We search 17 crystals of space group R3m for an elastic constant C33 of 280.2 GPa, with a tolerance of 10.0 GPa, calculating one candidate at a time with PET-OMat-S in UPET.

Earlier calculations have already provided the volume per atom for all the candidates, which are listed here.

```
candidate    volume per atom (Å³)
Ti4CrFe2Ni                 13.201
Cs2MoBr3Cl3                35.665
HgZnTe2                    33.142
Li3Nb2Ir3B                 13.247
ZnGeN2                     11.949
Co2NiRuSi8                 13.529
NbSiCN                      9.724
ZnCd4Te4Se                 33.647
Al3In2SbAs4                27.175
AlBBiAs                    22.642
Zn3Cd2SeS4                 23.146
YNbCS                      15.952
Ta3V8W                     14.925
SiGe3C                     18.298
CuSnTeSe                   23.554
Ga3In2N5                   13.465
In4As2PN                   25.235
```

Earlier results for crystals of space group R3m show that those with a larger volume per atom mostly have a lower elastic constant C33, and we use this to guide the choice.

First, NbSiCN is calculated, giving an elastic constant C33 of 564.1 GPa. The result is above the target, so we move to a crystal with a larger volume per atom. We choose Al3In2SbAs4 (27.175 Å³), which gives 108.9 GPa. A straight line through the last two results puts the target at a volume per atom of about 20.608 Å³. Of the remaining candidates, AlBBiAs comes nearest (22.642 Å³), and it gives 152.3 GPa. Since the value is too low, we try Co2NiRuSi8, whose volume per atom is smaller at 13.529 Å³. The result is 226.6 GPa. The value lies below the target, and the next choice is therefore ZnGeN2, with a smaller volume per atom of 11.949 Å³. Its result is 288.0 GPa. This is the crystal we were looking for, so the search stops here.